# Searching crystals that contain gallium for a wanted minimum direct gap

Using RPBE in VASP, we calculate the minimum direct gap of 13 crystals that contain gallium, one at a time, until we find one at 1.5 eV within 0.1 eV. The structures used here come from an earlier relaxation with PBE.

For every candidate, the mean atomic mass is known in advance and listed below.

```json
[
  {"candidate": "GaAs", "structure": "wurtzite", "mean atomic mass (u)": 72.3},
  {"candidate": "YSc3GaN5", "structure": "R3m", "mean atomic mass (u)": 36.4},
  {"candidate": "YSc2Ga2N5", "structure": "R3m", "mean atomic mass (u)": 38.8},
  {"candidate": "Al2Ga3As5", "structure": "Imm2", "mean atomic mass (u)": 63.8},
  {"candidate": "YAl6GaO12", "structure": "P1", "mean atomic mass (u)": 25.6},
  {"candidate": "AlGa2N3", "structure": "P3m1", "mean atomic mass (u)": 34.7},
  {"candidate": "GaAlN2", "structure": "P3m1", "mean atomic mass (u)": 31.2},
  {"candidate": "AlGa2As3", "structure": "Imm2", "mean atomic mass (u)": 65.2},
  {"candidate": "GaInS3", "structure": "R3c", "mean atomic mass (u)": 56.1},
  {"candidate": "GaAlSb2", "structure": "R3m", "mean atomic mass (u)": 85.1},
  {"candidate": "AlGaInAs3", "structure": "Imm2", "mean atomic mass (u)": 72.7},
  {"candidate": "GaAlSb2", "structure": "Cm", "mean atomic mass (u)": 85.1},
  {"candidate": "AlGaIn2S6", "structure": "R3", "mean atomic mass (u)": 51.9}
]
```

For crystals that contain gallium, earlier results point to an opposite trend: a higher mean atomic mass mostly means a smaller minimum direct gap. That trend guides our choice.

The first candidate is GaAlSb2 (R3m), and its minimum direct gap comes out at 0.3 eV.

Too low. The next candidate should have a lower mean atomic mass, so we pick Al2Ga3As5, with 63.8 u, and get 0.8 eV.

Joining the last two results with a straight line points to a mean atomic mass of about 34.0 u. Among the remaining crystals, AlGa2N3 is closest with 34.7 u. It yields 2.2 eV.

From a straight line through the previous two results, the target should sit at a mean atomic mass near 49.2 u. The best match left is AlGaIn2S6, whose mean atomic mass is 51.9 u, and it gives 0.9 eV.

A linear estimate from the last two results suggests a mean atomic mass of roughly 44.0 u. YSc2Ga2N5, with 38.8 u, is the nearest candidate left, and its result is 1.5 eV.

This crystal matches the target of 1.5 eV, so the search ends after five runs.